Tuning BaCaTi2O6 (Imm2) to a set band gap through the biaxial strain in the (100) plane

For BaCaTi2O6 (Imm2), the biaxial strain in the (100) plane is changed until the band gap comes to 2.29 eV, within 0.01 eV. Method: PBEsol. Program: VASP. Runs are available only at -1, 0, +1 and +2 %.

The first run is at -1 %. It gives 2.08 eV.

First run: extreme setting, value too low. Remaining settings lie on one side. Run at +1 % gives 2.30 eV. This is within the tolerance. The search ends.